# Search among crystals that contain selenium for a given minimum direct gap

Which of 10 crystals that contain selenium has a minimum direct gap of 0.230 eV, within 0.040 eV? The minimum direct gap is calculated with AM05 in VASP, one candidate at a time.

Known mean atomic masses of the candidates:

```
candidate           mean atomic mass (u)
GeSe (R3m)                            76
Zn3Se2S (P3m1)                        64
Cd3Te2Se (P3m1)                      112
MgHgSe2 (P3m1)                        96
SnPb2SeS2 (Cm)                       113
Ga3CuP2Se2 (P-4m2)                    62
CdPb2SeS2 (P3m1)                     112
InTlSeS (R3m)                        108
CdSe (wurtzite)                       96
Zn2SeS (P3m1)                         60
```

Among crystals that contain selenium, earlier results indicate that a higher mean atomic mass mostly goes with a smaller minimum direct gap. The choice of candidates was guided by this.

GeSe is calculated first: 0.336 eV. To bring the value down, MgHgSe2 is calculated (mean atomic mass 96 u, higher): 0.302 eV. This is too high, so a crystal with a higher mean atomic mass is taken next: InTlSeS, with 108 u. It gives 0.719 eV. Contrary to expectation, InTlSeS lies further from the target. So the mean atomic mass alone does not decide the outcome, and the search goes on. Since the result is too high, SnPb2SeS2 follows, its mean atomic mass being higher at 113 u. It gives 0.208 eV. This matches the target within the tolerance, and the search ends with this crystal.